This part of the report searches 9 crystals of space group P6_222 for one with a lattice parameter c of 6.64 Å, within 0.06 Å, and the lattice parameter c of each candidate is calculated in turn with CHGNet 0.3.0 in the chgnet package.

Since the mean atomic mass is already available for every candidate, it is given in the following table.

| candidate | mean atomic mass (u) |
|---|---|
| SnO2 | 50.24 |
| GeO2 | 34.88 |
| NbPb2 | 169.10 |
| MoSi2 | 50.71 |
| BeF2 | 15.67 |
| TiO2 | 26.62 |
| ZnF2 | 34.46 |
| MgF2 | 20.77 |
| SiO2 | 20.03 |

Among crystals of space group P6_222, previous results suggest that when the mean atomic mass is higher, the lattice parameter c is mostly larger too, so this relation was used to select candidates.

1. The first candidate is NbPb2, whose lattice parameter c comes out as 7.94 Å.
2. The value is above the target, so the search moves to a candidate with a lower mean atomic mass. This is MoSi2, whose mean atomic mass is 50.71 u, and it gives 6.65 Å.

As this falls within the allowed deviation from 6.64 Å, this crystal is the one that was sought, and the search stopped here.